For Si3Ge5 (P3m1), we want to find the biaxial strain in the (0001) plane at which the volume per atom comes to 21.931 Å³, within 0.090 Å³. We answer this with calculations using r2SCAN in VASP 6.6.1. The settings available to us are limited to -1.2, 0, +1.2 and +2.4 %, so the search has to stay within these values.

The first run, at 0 %, gives 21.676 Å³.

Let us use what we know from physics. The current value is too low, and stretching a crystal usually gives it more volume. That points us toward +1.2 %, and the calculation gives 22.123 Å³. The search stops here with no match. A straight line between the results for 0 % and +1.2 % reaches 21.931 Å³ at about +0.7 %, but those two neighbouring settings are the nearest we can use, and neither result is within the tolerance. The closer one is +1.2 %, at 22.123 Å³.